The question here is at which share of Se replaced by S the lattice parameter b of Sc2TeSe2 (R3m) reaches 3.926 Å, within 0.006 Å, and calculations with rVV10 in the unnamed code are used to answer it. The search is confined to the settings 0, 25, 50, 75 and 100 %, since these are the only ones at which a run can be made.

Starting at 0 %, one obtains 3.963 Å.
The search began at an end of the available settings, where the result proved too high. With every remaining option on the opposite side, the natural next step was 50 %, and it produced 3.902 Å.
The last two runs, joined by a straight line, suggest that the target is reached at about 30 %. We therefore take 25 %, the nearest setting, and obtain 3.924 Å.
That is close enough to 3.926 Å, so no further run is needed.